We are looking among 11 crystals that contain cadmium for one with a minimum direct gap of 1.11 eV, to within 0.06 eV. Each candidate is calculated separately with PBEsol in the unnamed plane-wave code. From earlier calculations we already know the mean nearest-neighbour distance of every candidate. Here they are:

| candidate | structure | mean nearest-neighbour distance (Å) |
|---|---|---|
| Nb2ZnCdO7 | Imma | 2.02 |
| Zn2CdSe2S | P3m1 | 2.41 |
| ZnCd5Se6 | P3m1 | 2.58 |
| Mg3Zn2CdO6 | P31m | 1.99 |
| Cd6SeS5 | P-4m2 | 2.53 |
| ZnCdSe2 | R3m | 2.49 |
| Zn3CdS4 | P-43m | 2.35 |
| Na2SrCdSb2 | Pmc2_1 | 3.07 |
| Zn3CdO4 | Pm | 1.99 |
| Zn2CdHgTe4 | R3m | 2.69 |
| Cd2HgS3 | Imm2 | 2.53 |

Among crystals that contain cadmium, a larger mean nearest-neighbour distance mostly goes with a smaller minimum direct gap, according to earlier results. This tells us where to look first.

Our first calculation is for Zn2CdHgTe4: 0.22 eV. Too low. The next candidate is Zn3CdS4, with a smaller mean nearest-neighbour distance of 2.35 Å, and it gives 1.72 eV. From the two latest results, a straight line gives a mean nearest-neighbour distance of roughly 2.49 Å. Among those left, ZnCdSe2 is nearest with 2.49 Å, and its result is 0.63 eV. Drawing a straight line through the last two points, we expect the target near a mean nearest-neighbour distance of 2.43 Å. So we take Zn2CdSe2S (2.41 Å) and get 1.10 eV. That is close enough to 1.11 eV, and this crystal is the one we were after.